Among 13 bromine-doped crystals, which one reaches a substitution energy of 1.64 eV within 0.10 eV? The substitution energy is calculated for a single candidate at a time, using r2SCAN in VASP 6.6.1.

Earlier calculations provide the distance to the site's neighbours of every candidate. We collect them in the following table.

```
candidate   crystal structure                             defect  mean distance to neighbours (Å)
Nb2PC                P6_3/mmc         Br-doped, cell of 32 atoms                            2.728
Re3MoTe4S4                R3m         Br-doped, cell of 24 atoms                            2.518
HfSnS4                   Imma         Br-doped, cell of 24 atoms                            2.884
BiSeI                    Pnma         Br-doped, cell of 24 atoms                            3.037
ZnS                  wurtzite         Br-doped, cell of 36 atoms                            2.644
Mg2Hg2SeS3               Fmm2         Br-doped, cell of 32 atoms                            2.914
Li2Cu2TeSe               P4mm         Br-doped, cell of 24 atoms                            2.897
ZnCdSeS                  P3m1         Br-doped, cell of 36 atoms                            2.777
NaCl                rock salt         Br-doped, cell of 32 atoms                            2.868
Mg3TeSeS                 Imm2         Br-doped, cell of 30 atoms                            2.806
Cd2HgTe2S                P3m1         Br-doped, cell of 24 atoms                            2.998
CdCl2                       –  Br-doped, sheet, cell of 36 atoms                            2.772
PdTe2               CdI2 type         Br-doped, cell of 27 atoms                            2.779
```

Within bromine-doped crystals, earlier results show the distances to the site's neighbours and substitution energies mostly moving in opposite directions, with a larger distance to the site's neighbours usually meaning a lower substitution energy. This is what guides our choice.

Starting with Br-doped Mg2Hg2SeS3, we get 0.46 eV. That is too low, so next comes a crystal with a smaller distance to the site's neighbours: Br-doped CdCl2, whose distance to the site's neighbours is 2.772 Å. It gives 0.26 eV. Br-doped CdCl2 takes us further from the target, which the rule of thumb does not predict. The distance to the site's neighbours alone does not decide the outcome, so the search goes on. To bring the result up, we choose Br-doped Re3MoTe4S4, whose distance to the site's neighbours is smaller at 2.518 Å. The calculation gives 1.68 eV. Br-doped Re3MoTe4S4 meets the target with 1.68 eV, after three runs.